Which of 10 crystals of space group P4/mmm that contain platinum has an elastic constant C44 of 88.09 GPa, within 1.00 GPa? To find out, we calculate the elastic constant C44 with EAM in LAMMPS, one candidate at a time.

We can start from earlier results, which give the following values of mean nearest-neighbour distance for the candidates.

\begin{tabular}{lr}
\hline
candidate & mean nearest-neighbour distance (Å) \\
\hline
Co2PdPt & 2.614 \\
Fe6Ni5Pt & 2.509 \\
Co2Ni9Pt & 2.486 \\
CoNi9Pt2 & 2.499 \\
Co9Ni2Pt & 2.501 \\
FeCo6Pt7 & 2.614 \\
Fe2NiPt & 2.534 \\
Co2NiPt & 2.547 \\
FePt2Mo & 2.656 \\
Fe5Ni2Pt3 & 2.525 \\
\hline
\end{tabular}

The choice is guided by a pattern seen earlier in crystals of space group P4/mmm that contain platinum. Those whose mean nearest-neighbour distance is larger mostly have a lower elastic constant C44.

1. We start with Co2Ni9Pt, which comes out at 114.26 GPa.
2. That is too high, so the next pick has a larger mean nearest-neighbour distance: FePt2Mo, at 2.656 Å. It gives 69.96 GPa.
3. That falls short of the target, which points to a smaller mean nearest-neighbour distance. The choice is Fe2NiPt, with a mean nearest-neighbour distance of 2.534 Å, and it comes out at 85.29 GPa.
4. The linear estimate from the last two results is a mean nearest-neighbour distance of about 2.512 Å. That makes Fe6Ni5Pt, with 2.509 Å, the nearest remaining match, and it gives 100.48 GPa.
5. A straight line through the last two results puts the target at a mean nearest-neighbour distance of about 2.529 Å. Of the crystals left, Fe5Ni2Pt3 comes closest, at 2.525 Å, and it gives 99.53 GPa.

Here the search runs out of options. The results and the rule behind the search agree that the mean nearest-neighbour distance should lie between 2.525 Å and 2.534 Å, and no candidate we have not yet tried comes within those bounds. For comparison, Fe2NiPt got closest, at 85.29 GPa.